**Strain along [100] under uniaxial stress as a means to set the volume per atom of SrHfAl2O6 (Imm2)**

This section finds the strain along [100] under uniaxial stress at which SrHfAl2O6 (Imm2) has a volume per atom of 10.16 Å³, within 0.02 Å³. The runs use SevenNet-0+D3(BJ) in SevenNet 0.13.0. The available runs are limited to -4.5, -3, -1.5 and 0 %.

The first run, at -4.5 %, gives 10.05 Å³. The next run uses -3 % and gives 10.13 Å³. This choice follows from the last result, which was too low, and from the fact that stretching a crystal usually gives it more volume. The direction was right, but the step was too small. A run further on, at -1.5 %, gives 10.21 Å³. The best available setting is -3 %, with 10.13 Å³. It is not within the tolerance of the target, 10.16 Å³. The target falls between the results of the neighbouring settings -3 % and -1.5 %. Interpolating linearly between them gives about -2.4 %.